Finding the pressure at which AlCl3 (C2/m) reaches a given lattice parameter c

At which pressure does AlCl3 (C2/m) have a lattice parameter c of 5.9004 Å, within 0.0200 Å? The calculations below, done with PBE+D3(BJ) in VASP 6.6.1, answer this. The setup allows runs at 0, 1, 2 and 4 GPa and at no other settings.

At 0 GPa, the first run gives 6.1774 Å. The value so far is too high. Since pressure usually shortens the lattice parameters, the next run was 1 GPa, which gave 6.0093 Å.

The linear estimate from the last two runs is about 1.6 GPa. The closest setting available is 2 GPa, giving 5.9048 Å. That is within the tolerance of the target, so the search ends here.